Using UPET 0.3.1 with PET-OMat-S, we looked for the pressure at which Nb3V2N5 (R-3m) attains a mean nearest-neighbour distance of 2.133 Å, accepting results within 0.001 Å. Runs are available at 0, 2, 4 and 6 GPa and at no other settings.

A first run at 6 GPa returns 2.119 Å. The value so far is too low. Since pressure usually brings the atoms closer together, the next run moved to 4 GPa, which gave 2.124 Å. Following a straight line through the two most recent runs, we expect the target around 0.4 GPa. At 0 GPa, the nearest available setting, we obtain 2.133 Å. The result falls within the tolerance, so this setting is the one we keep.